**Adjusting biaxial strain in the (001) plane to reach a target band gap in Al2GaInP4 (Cm)**

This entry records a search for the biaxial strain in the (001) plane at which Al2GaInP4 (Cm) has a band gap of 1.177 eV, to within 0.030 eV. All runs use SCAN in GPAW 26.7.0. All calculations start from geometries relaxed with PBEsol. It should be recorded that runs were possible at -4.5, -3, -1.5 and 0 % and at no other settings.

The first run, at -1.5 %, gave 1.605 eV. The value exceeds the target, and one run alone does not indicate the direction. A second run at -4.5 % gave 1.164 eV. The result agrees with the target of 1.177 eV within the tolerance, so no further runs are needed. The search took two runs. Exactly 1.177 eV would correspond to approximately -4.41 %, by interpolation between the runs.